The question here is at which strain along [001] under uniaxial stress the band gap of AlBAs2 (I2_12_12_1) reaches 0.68 eV, within 0.02 eV. We answer it with PBEsol+D3(BJ) calculations in GPAW. Before these calculations, the crystal structures had been relaxed with r2SCAN. Only the following settings are available for runs: -3, -2, -1 and 0 %.

Our first setting is 0 %, which gives 0.81 eV. With the first run at the end of the range already too high, every remaining candidate lies on one side. The workflow picks −2 % and obtains 0.62 eV.

The last two results, joined by a straight line, point to about −1.4 %. Running at the nearest available setting, −1 %, gives 0.73 eV. Neither −2 % nor −1 % gives a result within the tolerance, although the target 0.68 eV lies between them and no setting sits in between. We report −1 % as the closest, with 0.73 eV. Drawing a straight line between the two results suggests the target would be reached near −1.5 %.